Question: which of 11 crystals of four elements has a minimum direct gap of 2.8 eV, within 0.1 eV? We calculate the minimum direct gap with PBEsol in GPAW, one candidate at a time. The geometries come from an earlier relaxation with PBE, not from the method used for the values.

The table lists the known mean atomic mass of each candidate.

| candidate | mean atomic mass (u) |
|---|---|
| Ba2ZrTiO6 (Amm2) | 51.0 |
| K3NaCr2O8 (P-3m1) | 26.6 |
| HfSi2GeO8 (I-4m2) | 36.3 |
| Li2TaNbO6 (Amm2) | 38.4 |
| MgCu2SnS4 (I-4) | 49.8 |
| Ti2SnPbO6 (P4/mmm) | 51.8 |
| Lu2ScAlO6 (P-6m2) | 51.8 |
| Ba2NaLiSb2 (P-62m) | 91.4 |
| MgPb2SeS2 (P3m1) | 97.0 |
| Al2GaIn3N6 (Cm) | 46.0 |
| Hg2PbSeS2 (P3m1) | 125.2 |

Among crystals of four elements, a higher mean atomic mass has mostly gone with a smaller minimum direct gap in earlier results, so the search uses that.

Starting with Ba2NaLiSb2, we get a minimum direct gap of 0.7 eV.

The value falls short. A lower mean atomic mass should help, so HfSi2GeO8, at 36.3 u. It gives 1.2 eV.

Too low. So next a crystal with a lower mean atomic mass: K3NaCr2O8, whose mean atomic mass is 26.6 u. It gives 2.9 eV.

So K3NaCr2O8 is the answer, with 2.9 eV. We needed three runs.